### Share of N replaced by P as a control on the lattice parameter c of AlBN2 (P3m1)

For AlBN2 (P3m1), the goal is a lattice parameter c of 5.734 Å within 0.070 Å, and the share of N replaced by P that gives it is sought through PBE calculations in VASP 6.6.1. Runs are possible at 0, 25, 50, 75 and 100 % only, so the answer has to be one of these settings.

The search begins at 100 %, with a result of 6.015 Å. A value above the target came from the very first run, which used an extreme setting. Only the settings on the opposite side are left, and 50 % is tried next, giving 5.332 Å.

According to a straight line through the two latest runs, the target should be met near 79 %. The nearest setting, 75 %, gives 5.699 Å. This is within the tolerance, and the search ends after three runs.